This search goes through 11 indium-doped crystals to find one with a change in volume per atom of 0.863 % within 0.100 %. Candidates are calculated one by one using SevenNet-l3i5+D3(BJ) in SevenNet. The table below lists the distance to the site's neighbours of each candidate, taken from earlier calculations.

\begin{tabular}{lrrr}
\hline
candidate & crystal structure & defect & mean distance to neighbours (Å) \\
\hline
HgCdTe2 & R3m & In-doped, cell of 28 atoms & 2.834 \\
AlBiO3 & R3c & In-doped, cell of 40 atoms & 2.112 \\
Mg3SeS2 & P3m1 & In-doped, cell of 24 atoms & 2.559 \\
HgS & P3\_221 & In-doped, cell of 24 atoms & 2.491 \\
Zr2Sn2SeS7 & P3m1 & In-doped, cell of 36 atoms & 2.620 \\
BaCrO2 & P4/mmm & In-doped, cell of 32 atoms & 2.263 \\
CdPbI4 & R-3m & In-doped, cell of 24 atoms & 3.054 \\
GaAs & zinc blende & In-doped, cell of 54 atoms & 2.601 \\
CaF2 & Pnma & In-doped, cell of 24 atoms & 2.454 \\
SnSe2 & CdI2 type & In-doped, cell of 27 atoms & 2.758 \\
ZrHfGe2O8 & I-4m2 & In-doped, cell of 36 atoms & 1.990 \\
\hline
\end{tabular}

The choice is guided by what earlier results show for indium-doped crystals: where the distance to the site's neighbours is larger, the change in volume per atom is mostly smaller. The search begins with In-doped AlBiO3. Its change in volume per atom is 4.234 %. We are above the target. The next crystal, In-doped SnSe2, has a larger distance to the site's neighbours (2.758 Å) and gives -0.869 %. From a straight line through the last two results, the target should sit at a distance to the site's neighbours of about 2.539 Å. In-doped Mg3SeS2, with 2.559 Å, is the nearest remaining candidate and gives 1.800 %. A linear estimate from the last two results points to a distance to the site's neighbours of roughly 2.629 Å. The closest candidate left is In-doped Zr2Sn2SeS7, at 2.620 Å, which gives -0.768 %. Since the result is too low, the next candidate should have a smaller distance to the site's neighbours. We take In-doped GaAs (2.601 Å) and get 0.861 %. This is the one we were looking for, found after five runs.